The transverse strain of Co (hcp) as a function of strain along [1-100] under uniaxial stress

We want to find the strain along [1-100] under uniaxial stress at which the transverse strain of Co (hcp) comes to −0.25 %, to within 0.05 %, and use PET-OMat-S calculations in UPET 0.3.1 for this purpose. We cannot choose the setting freely, because runs are possible only at -2, -1, +1 and +2 %.

Our first run is at +2 %. It gives −0.49 %.

As a crystal that is stretched in one direction usually shrinks across it, and the present value is too low, the search moves towards +1 %. With this setting we obtain −0.24 %.

The result therefore meets the target of −0.25 % within the tolerance, and we end the search.